**Finding a wanted ionisation energy among films with (100) faces that contain fluorine**

Which of 11 films with (100) faces that contain fluorine has an ionisation energy of 3.101 eV, within 0.100 eV? I calculate the ionisation energy with HSE06 in VASP 6.6.1, one candidate at a time. The crystal structures used here had already been relaxed with PBEsol.

The table shows the band gap of the candidates, taken from earlier calculations.

```
candidate          crystal structure                    film  band gap (eV)
Sr2Zn2BiAsF2(100)                  –  8 Å, Bi at the surface          0.707
Cs3H3Br2F4(100)                    –  9 Å, Br at the surface          5.289
BaCdAsF(100)                  P4/nmm                  10.9 Å          1.492
BaZnAsF(100)                  P4/nmm                   8.4 Å          1.781
Sr2Zn2AsPF2(100)                   –   8 Å, P at the surface          1.831
BaIF(100)                     P4/nmm                   9.2 Å          4.583
Cs2IF(100)                    P4/mbm                  13.1 Å          3.274
SrZnAsF(100)                       –  8 Å, As at the surface          1.755
LaTeF(100)                    P4/nmm                  10.6 Å          2.034
CsHF2(100)                         –   9 Å, F at the surface          8.106
Sr2Zn2SbAsF2(100)                  –  8 Å, Sb at the surface          1.125
```

I choose the next candidate using a trend from earlier results: in films with (100) faces that contain fluorine, a larger band gap mostly comes with a higher ionisation energy. My first calculation is for BaCdAsF(100), and it gives 3.976 eV. To bring the value down, I go to a crystal with a smaller band gap: Sr2Zn2BiAsF2(100) (0.707 eV). It gives 3.072 eV. This crystal meets the requirement, so no further candidates need to be checked.